Which of 13 crystals that contain boron has a minimum direct gap of 1.53 eV, within 0.20 eV? We calculate the minimum direct gap with r2SCAN in VASP 6.6.1, one candidate at a time.

For each candidate, the formation energy is already known from earlier calculations. The values are collected in the following table.

```
candidate  structure  formation energy (eV/atom)
B6P             R-3m                      −0.329
GaIn2B2P5        R3m                      −0.041
AlGa2BP4          Cm                      −0.419
AlGaBP3         P3m1                      −0.343
Sc3Al2BN6       P3m1                      −1.396
NaBCl4          Cmcm                      −1.415
NaMgBO3         C2/c                      −2.664
Al3B2P5          R3m                      −0.356
HgPb2B2O6       R-3m                      −1.664
NaBO2          I-42d                      −2.403
YScB4N6           Cm                      −1.328
In2B3N5         Imm2                      −0.348
Y6ScBN8         P2/m                      −1.444
```

For crystals that contain boron, earlier results point to an opposite trend: a higher formation energy mostly means a smaller minimum direct gap. That trend guides our choice.

We begin with AlGaBP3, which gives 1.30 eV.

Too low. The next candidate should have a lower formation energy, so we pick Al3B2P5, with −0.356 eV/atom, and get 1.65 eV.

This is the crystal that meets the target, found after two runs.